For Li2AuGe (F-43m), the question was which pressure would bring the mean nearest-neighbour distance to 2.652 Å, within 0.003 Å. Runs with PET-OMat-S in UPET 0.3.1 were made to settle it. Calculations were limited to the settings 0, 1.5, 3 and 4.5 GPa.

The search started with a run at 0 GPa, which gave 2.707 Å. At this stage the value was too high. It is known that pressure usually brings the atoms closer together. The search therefore continued with 3 GPa, and the result was 2.668 Å. The linear estimate from the last two runs was about 4.2 GPa. The closest setting available was 4.5 GPa, and it gave 2.651 Å. The result was close enough to 2.652 Å, within the tolerance, and the search stopped here.